### On the biaxial strain in the (001) plane needed for a given strain normal to the plane in Hg4GeS6 (Cc)

At which biaxial strain in the (001) plane does the strain normal to the plane of Hg4GeS6 (Cc) reach -0.603 %, within 0.100 %? Calculations with PBE in VASP 6.6.1 answer this. Runs could be performed at -1.5, -0.75, +0.75 and +1.5 % and at no other settings.

To begin with, a run at -1.5 % gives 1.166 %. The value so far was too high. Since a crystal that is stretched in a plane usually gets thinner across it, the next run moved to -0.75 %, which gave 0.589 %. The last two runs, joined by a straight line, point to about +0.80 %. The closest available setting, +0.75 %, gives -0.554 %. That result is within the tolerance, and no further runs were needed.

All of the runs just described appear in the table below, arranged in the order they were performed.

| strain (%) | normal strain (%) |
|---|---|
| -1.5 | 1.166 |
| -0.75 | 0.589 |
| 0.75 | -0.554 |